A search over the pressure for a target change in volume per atom of ZnReS4 (P2/m)

The question is this. At which pressure does the change in volume per atom of ZnReS4 (P2/m) reach −4.39 %, within 0.30 %? Calculations with PBEsol in VASP 6.6.1 will answer it. Calculations are available only at the following settings: 3, 6, 9 and 12 GPa.

The first run, at 3 GPa, gives −2.42 %. The value from the first run is too high. That run used the outermost setting, so nothing lies further in that direction. We therefore turn to 9 GPa, and obtain −6.36 %. Drawing a straight line through the last two points, we expect the target near 6.0 GPa. The run at 6 GPa, the nearest setting, gives −4.51 %. That value falls within the tolerance, and the search stops here.